Calculations with PBEsol in VASP were used to find the share of Nb replaced by Hf that brought the volume per atom of BaNbO3 (cubic perovskite) to 14.14 Å³, within 0.03 Å³. The runs were limited to 0, 25, 50 and 75 %. No other settings were possible.

The series began at 25 %, with a result of 13.78 Å³. Too low. With only one point the direction was not known, so a second run followed at 75 %, giving 14.16 Å³. That met the target within the tolerance. The search was closed after two runs.